The aim is to find the share of Cd replaced by Mg at which the mean nearest-neighbour distance of Cd2PbO4 (spinel) reaches 2.092 Å, within 0.004 Å. Calculations with LDA in VASP are used to answer this. The choice is limited to 0, 25, 50, 75 and 100 %, because runs were possible only at these settings.

We start at 0 %, which gives 2.140 Å.

With the first run at the limit of the range and its value too high, only the settings on the far side were left to try. 50 % came next and gave 2.094 Å. The result lies close enough to 2.092 Å to count as a match, and the search stopped here.